The band gap of ZnS (P6_3mc) is to be brought to 2.638 eV, within 0.010 eV, by choosing the biaxial strain in the (0001) plane. Each run is an r2SCAN calculation in VASP. The runs are restricted to -1.6, -0.8, 0, +0.8 and +1.6 %, and no other settings are available.

Starting at 0 %, the calculation gives 2.727 eV. The value is above the target. With a single run the direction is unknown, so we try -0.8 %, which gives 2.749 eV. That was the wrong way. Going to the other side, at +0.8 %, gives 2.636 eV. This is within the tolerance of the target, so the search ends here. Interpolation between the runs puts the exact value of 2.638 eV at about +0.782 %.